Finding the biaxial strain in the (100) plane that gives BiSbS3 (C2) a chosen band gap

For BiSbS3 (C2), the task is to find the biaxial strain in the (100) plane at which the band gap equals 1.518 eV to within 0.004 eV. The runs below are r2SCAN calculations done in VASP. Note the two steps: the structures were relaxed with PBE, and the properties were calculated afterwards with a different method. The set of allowed settings is limited to 0, +1.2, +2.4 and +3.6 %.

At 0 %, the first run gives a value of 1.528 eV. The first run was made at an extreme setting, and the result was above the target. This leaves settings on one side only. We therefore try +1.2 % next and obtain 1.515 eV. This is within the tolerance, so the search ends after two runs.